Which of 17 films that contain scandium has a density of states near the Fermi level of 1.63 states/eV per atom within 0.03 states/eV per atom? To answer this, the density of states near the Fermi level was calculated candidate by candidate using PBEsol in GPAW. The mean nearest-neighbour distance of each candidate, taken from earlier calculations, is listed below.

| candidate | crystal structure | film | mean nearest-neighbour distance (Å) |
|---|---|---|---|
| ScN(110) | rock salt | 4.7 Å | 2.18 |
| LiSc2Pt(110) | Heusler | 9.2 Å | 2.73 |
| ScNbSiGe(010) | Pmc2_1 | 10.4 Å | 2.56 |
| ScSi(001) | Cmcm | 12.7 Å | 2.57 |
| Sc3Al(111) | Cu3Au type | 5.1 Å | 2.93 |
| ScCu2PS2(100) | I4/mmm | 7.3 Å | 2.31 |
| Sc2Al(10-10) | P6_3/mmc | 8.4 Å | 2.83 |
| Sc3Hf2B5C5(11-20) | – | 7 Å, Hf at the surface | 1.90 |
| NaScCdHg(110) | P4mm | 4.9 Å | 2.93 |
| Sc2ZnAl(110) | Heusler | 7.1 Å | 2.84 |
| ScVSiGe(010) | Pmc2_1 | 15.2 Å | 2.51 |
| ScAuGe(10-10) | P6_3mc | 11.2 Å | 2.66 |
| Sc2ZnPt(110) | Heusler | 9.3 Å | 2.71 |
| ScGa4Mo2(101) | I4/mmm | 12.3 Å | 2.60 |
| MgScGe2(010) | Amm2 | 8.1 Å | 2.65 |
| ScMn2Se3(001) | – | 8 Å, Mn at the surface | 2.61 |
| ScGe(010) | Cmcm | 10.0 Å | 2.70 |

Earlier results for films that contain scandium show that those with a larger mean nearest-neighbour distance mostly have a higher density of states near the Fermi level. This trend guided the choice of candidates.

For ScNbSiGe(010), the first candidate, the calculated density of states near the Fermi level is 0.74 states/eV per atom. The value lies below the target. Sc3Al(111), whose mean nearest-neighbour distance is larger at 2.93 Å, was calculated next and gives 1.65 states/eV per atom. This crystal meets the criterion, and the search stops here.